Solution sheet: shear strain between [0001] and [11-20] and the mean nearest-neighbour distance of Zr4Al3C6 (P6_3/mmc)

For Zr4Al3C6 (P6_3/mmc), the mean nearest-neighbour distance should be 2.1520 Å, within 0.0007 Å. Which shear strain between [0001] and [11-20] gives this? PBEsol calculations in VASP are used to find out. We can run the calculation at 0, +1.2, +2.4 and +3.6 % only.

First run: +1.2 %. Result: 2.1569 Å. The value is above the target. The direction is not yet known. A second run at +2.4 % gives 2.1519 Å. This is within the tolerance of the target value. We stop here after two runs.